This section determines, by calculation with r2SCAN+rVV10 in VASP, the strain along [100] under uniaxial stress that gives MoSn2S6 (C2/m) a maximum atomic spin moment of 1.486 μB to within 0.009 μB. The geometries on which these values rest were obtained by relaxation with rev-vdW-DF2. At settings other than -2, -1, 0, +1 and +2 %, no runs could be done.

The calculation at 0 % serves as a starting point and gives 1.438 μB. As the value is too low and its dependence on the setting is not yet known, a second calculation is performed at +1 %. It yields 1.397 μB. Drawing a straight line through the two most recent results gives an estimate of about -1.2 %. At the nearest available setting, -1 %, the value is 1.487 μB. This result is close enough to the target of 1.486 μB, so the search stops here, after three runs in total.

Each of the runs discussed above appears in the table below, in order of execution.

| strain (%) | max. spin moment of an atom (μB) |
|---|---|
| 0 | 1.438 |
| 1 | 1.397 |
| -1 | 1.487 |